Using HSE06 in the unnamed code, I looked for the strain along [010] under uniaxial stress at which the uniaxial stress of AlWO4 (Cmmm) equals -3.37 GPa to within 0.60 GPa. The settings available to me were limited to -1.5, -0.75, +0.75 and +1.5 %.

My first run, at +1.5 %, gives 5.44 GPa. So far the value was too high. It is well established that more stretching needs more tensile stress, so the next setting to try was -0.75 %, and it gave -2.97 GPa. Since this is within the tolerance, there was no need for another run.